Out of 9 crystals of space group C2 that contain thallium, the goal is one with a volume per atom of 22.5 Å³, within 0.1 Å³. Candidates are calculated one after another with PBE in VASP.

The table below gives the known mean atomic mass of each candidate.

```
candidate     mean atomic mass (u)
Mg10AlTl                     39.53
InTlCu2Se2S2                 83.54
RbTlBi2O4                    96.48
CsTlBi2O4                   102.41
Cr2TlAu3Pb10                185.71
Mg10InTl                     46.85
Mg10GaTl                     43.10
Mg10TlPb                     54.55
CsRbTl2Bi4O8                 99.44
```

For crystals of space group C2 that contain thallium, previous results suggest that the mean atomic mass and the volume per atom tend to rise together. So a candidate with a higher mean atomic mass is likely to have a larger volume per atom as well.

1. First up is Mg10InTl, with a volume per atom of 23.1 Å³.
2. We are above the target, so I chose Mg10AlTl, which has a lower mean atomic mass (39.53 u). The calculation gives 22.5 Å³.

So this crystal is the one, found after two runs.